Which of 13 crystals that contain antimony has a minimum direct gap of 0.58 eV, within 0.10 eV? We calculate the minimum direct gap one candidate at a time with PBE in VASP.

Each candidate's mean atomic mass is already available, as shown below.

```
candidate          mean atomic mass (u)
LiSbO2 (Pmma)                      40.2
Al4Sb3As (P-4m2)                   68.5
SiSb2O5 (Cmc2_1)                   44.0
LiSbSe2 (Cm)                       71.7
Li2NbSbO6 (R-3)                    32.5
Ta3SbO10 (Amm2)                    58.9
Sb2Se3 (Pnma)                      96.1
Li16Sb2N8O (R-3)                   17.9
Na3SbO3 (I-43m)                    34.1
B3Sb2As (P3m1)                     58.5
Al4GaSb2As3 (R3m)                  64.6
K3Sb (P6_3/mmc)                    59.8
GaBSbP (R3m)                       58.3
```

Since earlier results for crystals that contain antimony mostly pair a higher mean atomic mass with a smaller minimum direct gap, we choose candidates accordingly. The first result, for Al4GaSb2As3, is 0.35 eV. Since the value falls short, we try K3Sb, whose mean atomic mass is lower at 59.8 u. It gives 0.40 eV. A straight line through the last two results puts the target at a mean atomic mass of about 42.5 u. The closest remaining candidate is SiSb2O5 (44.0 u), which gives 2.66 eV. A linear estimate from the last two points suggests a mean atomic mass near 58.5 u. Of those left, B3Sb2As, at 58.5 u, comes closest and yields 0.62 eV. This crystal is the one we were looking for, and the search ends here after four runs.